Density of Ta4C5 (I4/m) as a function of biaxial strain in the (001) plane

We search for the biaxial strain in the (001) plane that brings the density of Ta4C5 (I4/m) to 11.761 g/cm³. The tolerance is 0.040 g/cm³. All runs use PBE in VASP 6.6.1. Calculations can be done for -2, -1, 0, +1 and +2 % and for no other setting.

The first run, at +2 %, gives 11.570 g/cm³. So far the result is too low. Since stretching a crystal usually lowers its density, the next run uses 0 %. The result is 11.919 g/cm³. By a linear estimate, the target lies at about +0.9 %. The next run is at +1 %, the nearest available setting. It yields 11.736 g/cm³. This is close enough to the target of 11.761 g/cm³. The search is complete.